Among 13 crystals that contain sodium, a crystal with a linear thermal expansion coefficient at 300 K of 7.59 ×10⁻⁶/K (tolerance 1.00 ×10⁻⁶/K) is sought. Candidates are calculated one after the other with PET-OMAD-S using UPET.

Values of the shear modulus are available for all candidates from earlier calculations. They are set out in the following table.

| candidate | structure | shear modulus (GPa) |
|---|---|---|
| NaLi2Co3O6 | C2/m | 94.89 |
| NaPt2 | cubic Laves | 74.28 |
| Na3LiTe2 | Pn-3m | 8.38 |
| NaAu2 | cubic Laves | 29.65 |
| Na3ScIn2S6 | C2/m | 29.99 |
| NaSbN2 | R-3m | 71.80 |
| NaAgCl2 | P4/mmm | 13.55 |
| K7NaS4 | P-43m | 9.73 |
| NaLi3Te2 | Pn-3m | 9.94 |
| NaScSe2 | R-3m | 27.56 |
| NaAlSi | P4/nmm | 21.56 |
| Na4I3Br | Pm-3m | 9.46 |
| Na2O | antifluorite | 29.85 |

Among crystals that contain sodium, those with a higher shear modulus have mostly been found to have a smaller linear thermal expansion coefficient at 300 K. The choice is guided accordingly.

1. The first crystal calculated is NaScSe2, with a linear thermal expansion coefficient at 300 K of 18.09 ×10⁻⁶/K.
2. As the value lies above the target, Na2O is selected, having a higher shear modulus of 29.85 GPa. It gives 26.16 ×10⁻⁶/K.
3. Contrary to the rule of thumb, the result for Na2O moved away from the target. The shear modulus is therefore not a sufficient guide, and the search is continued. As the value lies above the target, NaPt2 is selected, having a higher shear modulus of 74.28 GPa. It gives 9.28 ×10⁻⁶/K.
4. Since the result is too high, a higher shear modulus is required. The candidate NaLi2Co3O6 (94.89 GPa) gives 8.04 ×10⁻⁶/K.

The search is ended here, since this crystal is the one sought. It was found after four runs.